The question here is which share of Mg replaced by Zn gives MgO (rock salt) a lattice parameter a of 4.292 Å, within 0.003 Å. It is answered by a series of MACE-MPA-0+D3(BJ) calculations in MACE. Calculations are available only at the settings 0, 25, 50, 75 and 100 %.

The first run, at 0 %, gives 4.210 Å. The result of the first run, made at an end of the range, is too low. Only settings on one side are left, and 25 % comes next, giving 4.236 Å.

The last two results, joined by a straight line, point to about 79 %. Since the nearest available setting is 75 %, the next run is made there. It gives 4.285 Å. Since the previous step was in the right direction but too short, the search goes further, to 100 %, where the result is 4.302 Å. Although the target of 4.292 Å lies between the results for 75 % and 100 %, which are adjacent settings, neither result is within the tolerance. Of the two, 75 % comes closest, giving 4.285 Å. Interpolating linearly between them, the target would be reached at about 85 %.